Which strain along [0001] under uniaxial stress gives Ga3InO6 (R3) a minimum direct gap of 3.934 eV within 0.005 eV? Runs with HSE06@PBE in GPAW answer this. Geometries come from a relaxation with PBEsol. The available settings are limited to -2.25, -1.5, -0.75 and 0 %.

Run 1 at 0 %: 3.892 eV. The first run used the extreme setting, and its value was too low, so only settings on one side remain. Next is -1.5 %, giving 3.966 eV.

By a straight line through the last two runs, the target lies at about -0.85 %. Run at -0.75 %, the nearest available: 3.932 eV. That matches 3.934 eV within tolerance, and the search stops here, after three runs.